We search 11 crystals that contain potassium for one with a band gap of 5.8 eV within 0.1 eV, calculating the band gap with r2SCAN in VASP for one candidate at a time.

The following table gives the volume per atom of each candidate as obtained in earlier calculations.

```
candidate                  volume per atom (Å³)
KF (NiAs type)                            18.79
KBr (NiAs type)                           36.19
KF (P6_3/mmc)                             22.94
KBr (P6_3/mmc)                            44.79
KBaI3 (cubic perovskite)                  60.67
KI (NiAs type)                            44.65
KCl (rock salt)                           31.23
KSrCl3 (cubic perovskite)                 35.81
KSc (P2_13)                               39.01
KCl (P6/mmm)                              33.97
KCl (NiAs type)                           31.14
```

The choice follows a trend from earlier results for crystals that contain potassium: those with a larger volume per atom mostly show a smaller band gap. Starting with KI, we find a band gap of 4.4 eV. To bring the value up, we select KSrCl3, whose volume per atom of 35.81 Å³ is smaller, and obtain 5.2 eV. The straight line through the last two results meets the target at a volume per atom of about 29.18 Å³, so KCl (NiAs type), with 31.14 Å³, comes next. It gives 5.8 eV. This crystal meets the requirement, and no further candidates need checking.